Calculations with r2SCAN+rVV10, carried out in VASP 6.6.1, are used to find the biaxial strain in the (100) plane that brings the minimum direct gap of Pb4TeSeS2 (Pm) to 0.68 eV, within 0.01 eV. Runs exist for 0, +0.75, +1.5 and +2.25 % only.

Starting at 0 % yields 0.47 eV. Too low a value at the very first setting, which lies at one end of the range, leaves settings on one side only. Of these, +0.75 % is tried next and gives 0.55 eV. A straight line through the last two runs reaches the target at about +1.97 %. The nearest available setting is +2.25 %, which gives 0.71 eV. The target now lies between the results at +0.75 % and +2.25 %, so the next run is at +1.5 %, between them. It gives 0.64 eV. Settings +1.5 % and +2.25 % sit next to each other, and their results enclose 0.68 eV without either falling within the tolerance. Closest is +2.25 %, giving 0.71 eV. A linear estimate puts the target at about +1.93 %.